Which of 8 crystals that contain gallium has a Young's modulus of 256.6 GPa, within 4.0 GPa? The Young's modulus is calculated with PBE+rVV10L in VASP 6.6.1, one candidate at a time.

Each candidate's volume per atom is already known from past calculations. The table gathers them in one place.

| candidate | structure | volume per atom (Å³) |
|---|---|---|
| GaN | zinc blende | 11.66 |
| GaAs | zinc blende | 23.43 |
| GaSb | zinc blende | 29.54 |
| Ga2AsP | P-4m2 | 21.95 |
| Sc3GaGe | Pm-3m | 24.98 |
| Sc3GaSi | Pm-3m | 24.29 |
| Sc3GaC | Pm-3m | 17.85 |
| GaP | zinc blende | 20.61 |

In earlier results for crystals that contain gallium, those with a larger volume per atom mostly had a lower Young's modulus. This rule shapes which candidate comes next. The first candidate is Sc3GaSi. Its Young's modulus comes out at 98.7 GPa. The result is too low. The next pick is Sc3GaC, with a smaller volume per atom of 17.85 Å³. It returns 205.7 GPa. The result falls short. We turn to a crystal with a smaller volume per atom: GaN, at 11.66 Å³. Its result is 258.0 GPa. That result is close enough to the target of 256.6 GPa. The search ends with this crystal.